The question addressed here is which thickness of a film with (001) faces gives VNi2 (Immm) a density of states near the Fermi level of 1.152 states/eV per atom, with a tolerance of 0.020 states/eV per atom. The answer is obtained from PBE calculations in SIESTA 5.4.2. Runs can be carried out at 7.5, 11.3, 15 and 18.8 Å only.

Starting at 11.3 Å, the value obtained is 1.258 states/eV per atom. Being above the target, this result calls for a second run to show the direction of change. At 7.5 Å, the value is 1.464 states/eV per atom. The last step went in the wrong direction, so the next run is made on the other side, at 15 Å. It gives 1.141 states/eV per atom. This result is within the tolerance, and the search ends after three runs.